For AlAgTeSe (I2_12_12_1), the share of Al replaced by Ga is sought that yields a density of 5.696 g/cm³, with a tolerance of 0.030 g/cm³. Answers are obtained from PET-OMat-S+D3(BJ) calculations carried out with UPET. Calculations could be carried out only at 0, 25, 50, 75 and 100 %.

We begin at 0 %, which gives 5.237 g/cm³. A result that is too low at the outermost setting leaves only one direction open. The subsequent run therefore used 50 %, for which the value was 5.533 g/cm³. A linear estimate based on the last two runs places the target near 78 %. The closest available setting is 75 %, which yields 5.679 g/cm³. This falls within the tolerance, and the search is accordingly concluded.